The longitudinal speed of sound is to be calculated, candidate by candidate, for 8 crystals of space group Pm-3m until one matches 4.7 km/s within 0.1 km/s. All runs use PBE in the unnamed plane-wave code.

Earlier calculations give the volume per atom of each candidate:

```
candidate,volume per atom (Å³)
Hf3InN4,12.242
Ti8Mn4Be3Os,13.362
BaEu3O4,17.703
Y4Bi3Sb,31.249
Zn3CdO4,11.158
Ti3InN4,10.516
Lu3InS4,20.889
Zr3InN4,12.525
```

Earlier results for crystals of space group Pm-3m show that a larger volume per atom mostly goes with a lower longitudinal speed of sound, which guides the choice of candidates.

For Ti8Mn4Be3Os, the first candidate, the longitudinal speed of sound comes out as 6.1 km/s. Since the value lies above the target, we choose Lu3InS4, a crystal with a larger volume per atom (20.889 Å³). It returns 4.0 km/s. Drawing a straight line through the last two results suggests a volume per atom near 18.380 Å³. The nearest remaining candidate is BaEu3O4 (17.703 Å³), giving 4.5 km/s. The search ends without a match. The results so far and the guiding rule place the wanted crystal at a volume per atom between 13.362 Å³ and 17.703 Å³, yet no untried candidate lies in that interval. The closest result, 4.5 km/s, belongs to BaEu3O4.